### Searching crystals that contain tungsten for a target density

The target is a density of 17.44 g/cm³, within 0.50 g/cm³. There are 15 crystals that contain tungsten to choose from. Candidates are calculated one by one, using r2SCAN in VASP 6.6.1.

Each candidate comes with a known mean atomic mass. The values are listed here.

| candidate | mean atomic mass (u) |
|---|---|
| ZrW4N5 (I4/m) | 89.7 |
| TiIrRuW (P4mm) | 131.2 |
| NbW6 (C2/m) | 170.8 |
| W4Si7Ge (Amm2) | 83.7 |
| W3Mo2N5 (Cm) | 81.3 |
| TaW3Si8 (P2/m) | 79.8 |
| W3Mo5N8 (C2/m) | 71.5 |
| Ta2W4Mo (R-3m) | 170.5 |
| WMoSiC (Pmm2) | 80.0 |
| InW6Sn (Pm-3) | 167.1 |
| Mg3WS6 (Fm-3m) | 44.9 |
| Ba2WMoO8 (I-4) | 56.9 |
| W2MoO9 (Cmmm) | 50.6 |
| VW3Si8 (Cmmm) | 68.9 |
| Ta2W4C5N (Cm) | 97.6 |

Earlier results cover crystals that contain tungsten. In them, the density is mostly higher where the mean atomic mass is higher. This helps decide which candidate to try.

The search begins with W3Mo5N8. The density is 11.78 g/cm³. That is too low. So the next crystal should have a higher mean atomic mass. The choice is TiIrRuW, with a mean atomic mass of 131.2 u. It gives 14.42 g/cm³. The value falls short. So the search moves to a higher mean atomic mass. Next is InW6Sn, with 167.1 u. It yields 16.59 g/cm³. Too low. The next candidate needs a higher mean atomic mass. That is NbW6, at 170.8 u. Its result is 17.52 g/cm³. The search ends here. This crystal is the one sought.